Identification of a crystal with a specified shear modulus among crystals that contain tantalum

From a set of 9 crystals that contain tantalum, a crystal with a shear modulus of 185 GPa, allowing a deviation of 1 GPa, is to be found. Each candidate is calculated individually in UPET at the PET-OMat-S level. Values of formation energy from earlier calculations are given for each candidate in the following table.

```
candidate     structure  formation energy (eV/atom)
TaNbC                Pm                       -0.57
TiTaSi2          Pmc2_1                       -0.62
Ta2NbMoC3            Pm                       -0.44
Ti2TaVSi4Ge4       C222                       -0.39
ZrTa3C4            Pmmm                       -0.73
Ta2NbGe6           C222                       -0.27
Ti2TaNbCo8         P3m1                       -0.25
Ta2W3Mo            Cmm2                       -0.04
TaAlGa2           I-4m2                       -0.24
```

Among crystals that contain tantalum, earlier results show that the shear modulus is mostly lower where the formation energy is higher. The candidates are chosen with this in mind.

A first calculation is made for Ta2W3Mo, yielding 93 GPa.

The last result falls short of the target. A candidate with a lower formation energy is therefore calculated: ZrTa3C4 (-0.73 eV/atom), which yields 185 GPa.

The search ends here, since this crystal reaches the target of 185 GPa within the tolerance after two runs.